Of 11 point defects in crystals that contain magnesium, the aim was to identify one with a maximum gap near the Fermi level of 1.112 eV, to within 0.060 eV. The maximum gap near the Fermi level was obtained with PBE in VASP 6.6.1, candidate by candidate.

Earlier calculations had provided the change in volume per atom for every candidate. These values are given in the following table.

```
candidate   crystal structure                      defect  change in volume (%)
Mg2ZnCdO4                 R3m  In-doped, cell of 32 atoms                 0.934
Mg4ZnO5                  R-3m  Au-doped, cell of 40 atoms                 2.725
MgZn2CdO4                  Pm  Ag-doped, cell of 32 atoms                -0.411
MgZnAl4O8                  Cm  Sn-doped, cell of 28 atoms                 4.717
Mg2SiSnN4                  C2  Bi-doped, cell of 32 atoms                 1.801
MgH2SeO5                 C2/c  Te-doped, cell of 36 atoms                 2.552
MgZn3Te4                P-43m                    8.33% Ga                 1.399
MgZn2O3                    Cm  Al-doped, cell of 36 atoms                -0.087
Mg2SiGeN4                  Pc  Bi-doped, cell of 32 atoms                 5.480
MgZn5O6                  P3m1   N-doped, cell of 36 atoms                -0.100
MgZn2HgTe4              P-4m2   V-doped, cell of 32 atoms                 0.498
```

For point defects in crystals that contain magnesium, a larger change in volume per atom had mostly coincided with a larger maximum gap near the Fermi level in earlier results, so candidates were selected with this in mind.

The calculation for Sn-doped MgZnAl4O8, the first candidate, gave 2.008 eV. The value exceeded the target, and Te-doped MgH2SeO5, whose change in volume per atom of 2.552 % was smaller, was calculated next. It gave 2.892 eV. For Te-doped MgH2SeO5 the result went the wrong way, which showed that the change in volume per atom alone did not determine the outcome. The search was nevertheless continued. To bring the value down, the search moved to a smaller change in volume per atom: Ag-doped MgZn2CdO4, with -0.411 %, gave 0.406 eV. From the last two results, a straight line suggested a change in volume per atom of about 0.430 %. Among those left, V-doped MgZn2HgTe4 was nearest at 0.498 %, and its result was 0.208 eV. The calculation for V-doped MgZn2HgTe4 did not follow the rule of thumb and led away from the target, so the change in volume per atom was not the only factor. Further candidates were then tried. To bring the value up, the search moved to a larger change in volume per atom: Bi-doped Mg2SiSnN4, with 1.801 %, gave 1.114 eV. It was thus the crystal the search had aimed at, and no further candidates were examined.